At which biaxial strain in the (0001) plane does the volume per atom of LiScS2 (P3m1) reach 20.42 Å³, within 0.01 Å³? I answer this with CHGNet 0.3.0+D3(BJ) calculations in the chgnet package. Only the following settings can be used for a run: 0, +0.5, +1 and +1.5 %.

The first run, at 0 %, gives 20.32 Å³.

At this point the result was too low. It is known that stretching a crystal usually gives it more volume, so the next run used +1 % and gave 20.42 Å³.

That is within the tolerance, so the search stops here.